At which biaxial strain in the (0001) plane does the minimum optical phonon frequency of RbPb2PBr2 (P-6m2) reach 37.08 cm⁻¹, within 0.60 cm⁻¹? To answer this, we ran r2SCAN calculations in VASP. We only have calculations at -2, -1, 0, +1 and +2 %, so those are the settings to choose from.

The first run, at 0 %, gives 34.53 cm⁻¹. Too low so far. To see which way the value moves, we add a run at −2 %, which gives 39.44 cm⁻¹. A straight line through the last two runs reaches the target at about −1.0 %. The nearest available setting is −1 %, which gives 37.04 cm⁻¹. That result is within the tolerance, which ends the search.